Worked example: finding the thickness of a film with (100) faces at which TaW (Cmmm) reaches a chosen mean nearest-neighbour distance

We want the thickness of a film with (100) faces that brings the mean nearest-neighbour distance of TaW (Cmmm) to 2.677 Å, with a tolerance of 0.003 Å. To find it, we run calculations with r2SCAN in VASP at several settings. The available settings are limited to 4.8, 6.4, 8 and 9.6 Å.

We start at 6.4 Å. The result is 2.645 Å. Since the result is too low and one point says nothing about the trend, we also try 4.8 Å. This gives 2.642 Å. That step was in the wrong direction, so we try 8 Å instead. It gives 2.677 Å. We are within the tolerance now, and the search stops.